Which of these 11 crystals that contain vanadium has a formation energy of -1.008 eV/atom, within 0.050 eV/atom? We calculate the formation energy for one candidate at a time, using PBE in GPAW.

Here is the mean nearest-neighbour distance for each candidate, as found in earlier calculations:

```
candidate            mean nearest-neighbour distance (Å)
Ta2VAl9 (Fmmm)                                    2.6876
TaVAl6 (Cmmm)                                     2.6898
VCrW2N4 (P2/m)                                    2.1111
VPt3 (Cu3Au type)                                 2.7725
NbVC2 (Fd-3m)                                     2.1467
TiVCN (R3m)                                       2.0943
VAlCu4O8 (P2/m)                                   1.9067
HfTi2VN4 (P2/m)                                   2.1404
ScHfV2Al4Sb4 (C222)                               2.7879
HfTaV4 (R-3m)                                     2.6699
V2Co (antifluorite)                               2.4075
```

Earlier results for crystals that contain vanadium show that those with a larger mean nearest-neighbour distance mostly have a higher formation energy. We use this to guide our choice.

We begin with NbVC2, and the result is -0.512 eV/atom.

The value is above the target. We move to a smaller mean nearest-neighbour distance and pick VAlCu4O8, with 1.9067 Å, which gives -1.246 eV/atom.

Too low. So we look for a larger mean nearest-neighbour distance and choose TiVCN, at 2.0943 Å. Its result is -1.024 eV/atom.

This crystal meets the target of -1.008 eV/atom, so no more candidates need to be checked. In total the search took three runs.